### Screening films with (10-10) faces for a target ionisation energy

Candidates: 13 films with (10-10) faces. Target ionisation energy 5.94 eV ± 0.10 eV. One calculation per candidate, PBEsol, GPAW 26.7.0. Crystal structures were relaxed with PBE before these calculations. Band gap for each candidate, from earlier calculations:

| candidate | crystal structure | film | band gap (eV) |
|---|---|---|---|
| CuCl(10-10) | wurtzite | 13.3 Å | 0.927 |
| Ga3AlN4(10-10) | – | 11 Å, Al at the surface | 1.650 |
| HfTiC2(10-10) | R-3m | 3.7 Å | 0.401 |
| Ga3InN4(10-10) | – | 11 Å, In at the surface | 0.423 |
| Si(10-10) | P6_3/mmc | 13.3 Å, H-capped | 0.599 |
| Zn4TeS3(10-10) | – | 13 Å, Te at the surface | 0.730 |
| SiC(10-10) | P6_3mc | 8.0 Å, H-capped | 2.629 |
| Li4Cl3F(10-10) | – | 14 Å, F at the surface | 5.700 |
| CsInI2(10-10) | P-3m1 | 9.0 Å | 2.538 |
| MgTe(10-10) | wurtzite | 16.0 Å | 2.268 |
| AlN(10-10) | wurtzite | 10.8 Å | 2.641 |
| LiMgP(10-10) | P-62m | 5.7 Å | 0.299 |
| SiO2(10-10) | P3_121 | 15.9 Å | 2.510 |

The choice of candidates relies on earlier results for films with (10-10) faces, in which a larger band gap has mostly come with a higher ionisation energy.

Ga3AlN4(10-10) first. Result 5.52 eV.

To bring the result up, MgTe(10-10) is calculated next, with a larger band gap of 2.268 eV. It gives 5.95 eV.

Accepted as the crystal looked for. Total: two runs.